We sought the biaxial strain in the (0001) plane at which the band gap of Si4SnC5 (P3m1) reaches 0.199 eV within 0.020 eV, using PBEsol calculations in CP2K. Calculations are available only at the following settings: -3.6, -2.4, -1.2 and 0 %.

We began at 0 %, which yields 0.694 eV. Since the initial calculation was performed at the extreme setting and already exceeded the target, the search could continue in one direction only. The setting −2.4 % was examined next and yielded 0.394 eV. A linear estimate from the last two results places the target near −4.0 %. At the closest available setting, −3.6 %, we obtain 0.210 eV. This lies within the tolerance of the target value, and the search therefore stops here.

The following table gathers the runs described above, arranged in the order in which they were made.

```
strain (%)  band gap (eV)
0                   0.694
−2.4                0.394
−3.6                0.210
```